## Search among crystals of space group C222 that contain oxygen for a given lattice parameter a

One candidate at a time, CHGNet 0.3.0 calculations in the chgnet package are used to find which of 12 crystals of space group C222 that contain oxygen reaches a lattice parameter a of 5.2073 Å, to within 0.0200 Å. For every candidate the mean atomic mass is known beforehand. It is given below.

| candidate | mean atomic mass (u) |
|---|---|
| Hf2GeO6 | 58.4 |
| ZrHfGe2O8 | 45.2 |
| ZrSi2O6 | 27.0 |
| Si2SnO6 | 30.1 |
| TiSi2O6 | 22.2 |
| ZrHfSi2O8 | 37.8 |
| Ti2GeO6 | 29.4 |
| HfTi3O8 | 37.5 |
| TiV3O8 | 27.4 |
| ZrHfTa2O8 | 63.3 |
| ZrHfMo2O8 | 49.1 |
| Y2TaNbO8 | 48.3 |

For crystals of space group C222 that contain oxygen, a higher mean atomic mass has mostly been found together with a larger lattice parameter a in earlier results. The next candidate was selected on this basis. First run, ZrHfGe2O8: lattice parameter a 5.4717 Å. To bring the value down, Si2SnO6 is calculated (mean atomic mass 30.1 u, lower): 5.2137 Å. The result for Si2SnO6, 5.2137 Å, is within tolerance. Two runs were needed.